# Volume per atom of Na2LaYO4 (C2/m) as a function of strain along [100] under uniaxial stress

To locate the strain along [100] under uniaxial stress that brings the volume per atom of Na2LaYO4 (C2/m) to 15.090 Å³ (tolerance 0.020 Å³), we carried out a series of PBE calculations with Quantum ESPRESSO. Calculations are available only at the following settings: -3, -2, -1 and 0 %.

At 0 %, the calculation gives 15.421 Å³. It is known that stretching a crystal usually gives it more volume. As the value so far was too high, the search moved to -1 %, where the result was 15.309 Å³. Drawing a straight line through the two most recent runs gives an estimate of about -3.0 %. The nearest setting available is -3 %, which yields 15.085 Å³. The search concludes at -3 %, whose value of 15.085 Å³ meets the target.